# A search for a set ionisation energy across single layers

Among 10 single layers, we look for one whose ionisation energy equals 5.31 eV within 0.09 eV. GPAW 26.7.0 calculates the ionisation energy at the PBEsol+D3 level for one candidate at a time. The structures are relaxed with PBEsol first and then used as they are. We already know the band gap of each candidate from earlier calculations, listed here.

```
candidate,band gap (eV)
As2Se3,1.4
GeP,1.7
As2Te3,0.8
SiP,1.8
CaMg2Br6,4.7
PbP,0.7
CaMg2Cl6,5.5
CaMg2I6,3.8
As2S3,1.9
As2O3,4.1
```

For single layers, earlier results link a larger band gap to a higher ionisation energy in most cases, and the search follows this trend.

We start with SiP, which gives 5.60 eV. The result exceeds the target. We move to a smaller band gap and take As2Se3 (1.4 eV), which yields 5.20 eV. A linear estimate places the target at about 1.5 eV in band gap, so we run GeP, whose band gap of 1.7 eV is nearest. The result is 5.49 eV. The search ends without a match. The results so far and the search rule put the wanted crystal at a band gap between 1.4 eV and 1.7 eV, but no untried candidate falls in that range. The closest result belongs to As2Se3, at 5.20 eV.